The target is a density of states near the Fermi level of 0.767 states/eV per atom for Ti3Co3SiGe2 (P-62m), within 0.006 states/eV per atom. We calculate with PBEsol in VASP to locate the strain along [11-20] under uniaxial stress that gives it. Runs are available at -3, -2, -1 and 0 % and at no other setting.

The first run, at 0 %, gives 0.845 states/eV per atom. The opening run at the edge of the range returns a value above the target. That leaves settings on one side only, and -1 % comes next, with a result of 0.813 states/eV per atom. The last two runs define a straight line that hits the target at about -2.4 %. We calculate at the nearest available setting, -2 %, which gives 0.781 states/eV per atom. The step helps but not enough. A run further on, at -3 %, returns 0.752 states/eV per atom. The search ends without a suitable setting. The target of 0.767 states/eV per atom lies between the results for -3 % and -2 %, which are neighbours, but neither falls within the tolerance. The closest is -2 %, with 0.781 states/eV per atom, and a straight line between the two results reaches the target at about -2.5 %.

The table that follows summarizes the runs above, ordered as we make them.

| strain (%) | DOS within 0.2 eV of the Fermi level (states/eV per atom) |
|---|---|
| 0 | 0.845 |
| -1 | 0.813 |
| -2 | 0.781 |
| -3 | 0.752 |